# A survey of crystals of space group C2/m in pursuit of a target minimum direct gap

Which of 12 crystals of space group C2/m has a minimum direct gap of 1.36 eV, within 0.10 eV? The minimum direct gap is calculated with HSEsol in the unnamed code, one candidate at a time. The crystal structures used here had previously been relaxed with PBE.

The table below gives the known mean atomic mass of every candidate.

| candidate | mean atomic mass (u) |
|---|---|
| Sc3AlN4 | 27.23 |
| ZnGeO3 | 37.20 |
| ZnSiO3 | 28.29 |
| Ga4GeS8 | 46.77 |
| CdPb5Te6 | 159.50 |
| Y6AlN7 | 47.03 |
| AlIn6N7 | 58.14 |
| ZrTiZn2O6 | 36.58 |
| Ga2O3 | 37.49 |
| ZnSnO3 | 46.42 |
| NbAlO4 | 30.65 |
| In2O3 | 55.53 |

Earlier results for crystals of space group C2/m show that those with a higher mean atomic mass mostly have a smaller minimum direct gap, and this guides the choice among the candidates. For Ga2O3, the first crystal examined, the result is 3.70 eV. Since the value is too high, the next candidate should have a higher mean atomic mass. AlIn6N7, with 58.14 u, gives 1.73 eV. The last result lies above the target, which points to a crystal with a higher mean atomic mass. CdPb5Te6, at 159.50 u, produces 1.33 eV. This is the crystal the search was meant to find, and it took three runs to reach it.